We want to find, among 10 crystals that contain yttrium, a crystal with an elastic constant C13 of 76.8 GPa, allowing 3.0 GPa either way. The elastic constant C13 is calculated one candidate after another with PET-MAD-S 1.6 in UPET 0.3.1. For each candidate, the mean nearest-neighbour distance has been calculated before, and we gather these values in the table below.

\begin{tabular}{lrr}
\hline
candidate & structure & mean nearest-neighbour distance (Å) \\
\hline
YNbCu2Si4 & P4mm & 2.52 \\
YInAg2H8 & I-4 & 1.91 \\
KYCdN2 & P-4m2 & 2.46 \\
YSc4N5 & R-3m & 2.27 \\
YSc2As3 & P4/mmm & 2.76 \\
Y2ClF & R3m & 2.57 \\
YGa6InN8 & P-42m & 2.00 \\
YAlIn2N4 & P3m1 & 2.07 \\
YSc4N5 & I4/m & 2.21 \\
YGaN2 & R-3m & 2.25 \\
\hline
\end{tabular}

Earlier results for crystals that contain yttrium show that mean nearest-neighbour distance and elastic constant C13 mostly move in opposite directions, so that a larger mean nearest-neighbour distance tends to go with a smaller value of elastic constant C13. We use this to guide the choice among the candidates.

The first candidate is KYCdN2, and its elastic constant C13 comes out as 10.8 GPa.

The value lies below the target, so the next candidate should have a smaller mean nearest-neighbour distance. We take YGa6InN8, with 2.00 Å, and obtain 135.0 GPa.

Joining the last two results by a straight line, we expect the target near a mean nearest-neighbour distance of 2.22 Å. The closest remaining candidate is YSc4N5 (I4/m), at 2.21 Å, which yields 78.8 GPa.

This crystal is therefore the one we were looking for.